**NaCl (rock salt): finding the strain along [111] under uniaxial stress that gives a target volume per atom**

The question addressed by these PET-OMat-S calculations in UPET is at which strain along [111] under uniaxial stress the volume per atom of NaCl (rock salt) equals 22.93 Å³, within a tolerance of 0.03 Å³. Only the settings -3, -1.5, 0, +1.5 and +3 % were available for the runs.

We start at 0 %, where the calculation yields 23.09 Å³.

At this point the result is too high. It is known that stretching a crystal usually gives it more volume. This points the search toward -3 %, where the value is 22.79 Å³.

According to a straight line through the previous two runs, the target lies at about -1.6 %. At -1.5 %, the setting closest to this, the calculation gives 22.93 Å³.

The result lies within the tolerance, and the search is complete after three runs.